### Solving for the biaxial strain in its plane at which ZrSnTe4 (single layer) reaches a target mean nearest-neighbour distance

We seek the biaxial strain in its plane at which ZrSnTe4 (single layer) has a mean nearest-neighbour distance of 2.940 Å, within 0.001 Å. The calculations use PBE in VASP 6.6.1. Only the following settings can be computed: -0.8, 0, +0.8 and +1.6 %.

A run at 0 % comes first. It returns 2.928 Å.

The value so far is too low. We know that stretching a crystal usually moves its atoms apart. The next setting is therefore +0.8 %. It gives 2.933 Å.

The linear estimate from the last two runs is about +1.92 %. We run the nearest setting, +1.6 %. The result is 2.939 Å.

This is close enough. The search is complete after three runs.